Which of the films with (110) faces has the wanted electron affinity

Which of 11 films with (110) faces has an electron affinity of 0.87 eV, within 0.09 eV? The electron affinity is calculated for one candidate at a time with PBE+D3(BJ) in CP2K. All calculations start from structures relaxed with PBEsol. For each candidate, the band gap is already known from earlier calculations. The values follow.

| candidate | crystal structure | film | band gap (eV) |
|---|---|---|---|
| Rb4HCl3(110) | P4/mmm | 9.7 Å | 3.0 |
| Mg3ZnO4(110) | P4/mmm | 10.6 Å | 2.4 |
| Ca2ZnN2(110) | I4/mmm | 10.0 Å | 1.0 |
| InN(110) | zinc blende | 5.3 Å | 0.7 |
| AlCuSe2(110) | I-42d | 5.9 Å | 0.7 |
| Ga2InAs3(110) | Cmc2_1 | 12.0 Å | 1.0 |
| BAs(110) | zinc blende | 6.7 Å | 0.5 |
| GaCuSe2(110) | I-42d | 5.9 Å | 0.7 |
| MgSiN2(110) | I-42d | 9.8 Å | 2.6 |
| MgO(110) | rock salt | 16.4 Å | 2.1 |
| MgS(110) | rock salt | 11.0 Å | 1.6 |

For films with (110) faces, earlier results link band gap and electron affinity. A larger band gap usually comes with a smaller electron affinity. The next candidate is chosen on this basis. InN(110) goes first and gives 4.50 eV. That is too high. The next candidate has a larger band gap. It is Rb4HCl3(110), at 3.0 eV, and it gives 0.85 eV. This is the crystal that was sought. The search ends.